The mean nearest-neighbour distance of Ti (P6/mmm) depends on the thickness of a film with (11-20) faces. Using MACE-MPA-0 in MACE, we search for the setting that brings it to 2.673 Å, within 0.003 Å. The setup permits calculations at 4.5, 6.8, 9 and 11.3 Å, and no other values can be chosen.

Starting at 9 Å, the value comes out as 2.664 Å.

The value is below the target, and one run alone does not indicate the direction of change. A second run at 11.3 Å gives 2.672 Å. This result lies within the tolerance of the target, and the search ends here.